The target is an ionisation energy of 5.954 eV, within 0.050 eV, among 14 films with (11-20) faces. Calculations with LDA in SIESTA were done for one candidate at a time. Prior to the calculations reported here, each structure was relaxed with PBEsol.

Earlier calculations give the band gap for every candidate, as shown in the following table.

| candidate | crystal structure | film | band gap (eV) |
|---|---|---|---|
| Mg2SeS(11-20) | R-3m | 9.4 Å | 0.9 |
| In2AsP(11-20) | R3m | 8.5 Å | 1.1 |
| ZnCdO2(11-20) | P3m1 | 8.4 Å | 0.9 |
| AlGa2N3(11-20) | P3m1 | 7.9 Å | 1.8 |
| Cd2TeSe(11-20) | P3m1 | 6.7 Å | 1.8 |
| PdPtTe2(11-20) | R3m | 4.0 Å | 0.3 |
| InAlN2(11-20) | R3m | 8.3 Å | 0.9 |
| ZnGeAsP(11-20) | R3m | 7.8 Å | 0.4 |
| ScZnGaO4(11-20) | R3m | 8.2 Å | 2.6 |
| MgTe(11-20) | wurtzite | 11.4 Å | 2.7 |
| AlGaAsN(11-20) | P3m1 | 10.6 Å | 0.3 |
| AlInTeC(11-20) | R3m | 7.7 Å | 1.0 |
| GeSnSeS(11-20) | R3m | 4.0 Å | 1.0 |
| TaNbAg2O6(11-20) | R-3 | 5.5 Å | 2.3 |

Earlier results for films with (11-20) faces show that those with a larger band gap mostly have a higher ionisation energy, and this was used to guide the choice of candidates.

1. First, Cd2TeSe(11-20) was calculated, and the result is 5.726 eV.
2. Since the result is too low, I moved to TaNbAg2O6(11-20), whose band gap is larger at 2.3 eV, and this gives 5.993 eV.

This is close enough to 5.954 eV to meet the tolerance, so this crystal is the one that was wanted.